Among 12 crystals that contain caesium, we seek a band gap of 1.544 eV, allowing a deviation of 0.300 eV. Calculations with mBJ in VASP proceed one candidate at a time. All structures enter these calculations after a prior relaxation with PBEsol.

Before any calculation, we have the mean atomic mass of every candidate, as follows.

| candidate | mean atomic mass (u) |
|---|---|
| CsNa3F4 (Pm-3m) | 35 |
| Cs2SnI6 (Fm-3m) | 127 |
| CsPbF3 (cubic perovskite) | 79 |
| Cs2PtC2 (P-3m1) | 97 |
| Cs4H4Se3SO16 (P1) | 38 |
| CsInP2S6 (Imm2) | 50 |
| CsRbF2 (P4/mmm) | 64 |
| CsK2La3S6 (C2/m) | 68 |
| CsAgO (I4/mmm) | 86 |
| CsCdCl3 (cubic perovskite) | 70 |
| Cs2O (R-3m) | 94 |
| Cs2PtI6 (Fm-3m) | 136 |

The choice of the next candidate follows a trend seen in earlier results for crystals that contain caesium: a higher mean atomic mass mostly comes with a smaller band gap.

The first candidate is Cs4H4Se3SO16, and its band gap comes out as 6.098 eV. Too high a value calls for a higher mean atomic mass. With 94 u, Cs2O fits, and its calculation yields 2.886 eV. From a linear estimate through the last two points, the target requires a mean atomic mass near 117 u. The nearest remaining candidate is Cs2SnI6, at 127 u, which gives 0.605 eV. Too low a value calls for a lower mean atomic mass. With 97 u, Cs2PtC2 fits, and its calculation yields 1.385 eV. The crystal therefore satisfies the condition, and the search stops here.